Which of the crystals of space group P6_3mc has the wanted maximum zone-centre phonon frequency without LO shift

The task is to find, among 16 crystals of space group P6_3mc, a crystal with a maximum zone-centre phonon frequency without LO shift of 805.5 cm⁻¹, to within 20.0 cm⁻¹. Each candidate is calculated separately with r2SCAN in GPAW.

We start from values found in earlier calculations. The following table gives the volume per atom for each candidate.

| candidate | volume per atom (Å³) |
|---|---|
| Hg2SeS | 28.05 |
| HgS | 26.31 |
| Ge3C | 17.16 |
| Cd2SeS | 26.99 |
| ZnHgSe2 | 26.02 |
| ZnTe | 28.25 |
| ZnHgS2 | 22.62 |
| Zn2TeS | 23.73 |
| SiGe | 21.44 |
| Hg2TeS | 30.81 |
| GeC | 11.95 |
| ZrSiC2 | 13.37 |
| ZnCdSe2 | 25.59 |
| ZnPbSe2 | 29.78 |
| SiGe3 | 22.13 |
| SiSn3 | 31.01 |

Among crystals of space group P6_3mc, a larger volume per atom has mostly gone with a lower maximum zone-centre phonon frequency without LO shift in earlier results. This helps us decide which candidate to try. The search opens with ZnTe, whose maximum zone-centre phonon frequency without LO shift turns out to be 195.4 cm⁻¹. The result falls short of the target. So we look for a smaller volume per atom and take ZrSiC2, with 13.37 Å³. Its result is 812.6 cm⁻¹. That is close enough to 805.5 cm⁻¹, and the search ends with this crystal.